Which biaxial strain in the (001) plane gives K2Zn6O7 (P4_2/mnm) a band gap of 1.447 eV, within 0.005 eV? This is determined with r2SCAN in GPAW 26.7.0. Runs are possible only at the following settings: -2.4, -1.6, -0.8 and 0 %.

The search starts at 0 %, with a result of 1.387 eV. Run one, at the limit of the range, gave too low a value, which leaves the settings on one side. Of these, -1.6 % is next and yields 1.445 eV. This is within the tolerance. The search is complete after two runs.